Search for the pressure that gives Si5Ge (Imm2) a target mean nearest-neighbour distance

The question is at which pressure the mean nearest-neighbour distance of Si5Ge (Imm2) reaches 2.300 Å, within 0.003 Å. Calculations with PBEsol in VASP answer it. Only the settings 0, 2, 4, 6 and 8 GPa are available for runs.

The search starts at 2 GPa. The result is 2.342 Å.
The current value is too high. It is known that pressure usually brings the atoms closer together. The next setting is chosen on that basis. The run uses 6 GPa. It gives 2.313 Å.
A linear estimate from the last two runs gives about 7.8 GPa. The closest setting available is 8 GPa. The run there gives 2.300 Å.
This lies within the tolerance. The search ends after three runs.